This search looks for the biaxial strain in the (001) plane that brings the volume per atom of Zr2SiGe (Pmn2_1) to 16.62 Å³. A deviation of up to 0.04 Å³ is accepted. All runs use LDA in CP2K 2026.2. Runs were possible only at the settings -3, -2, -1 and 0 %.

Run one is at 0 %, with a result of 17.39 Å³. The result so far is too high. It is known that stretching a crystal usually gives it more volume. The next run therefore uses -1 %. It gives 17.13 Å³. A linear estimate from the last two points puts the target near -3.0 %. We run at -3 %, the closest setting available. The result is 16.63 Å³. The result is within the tolerance. No further runs are needed.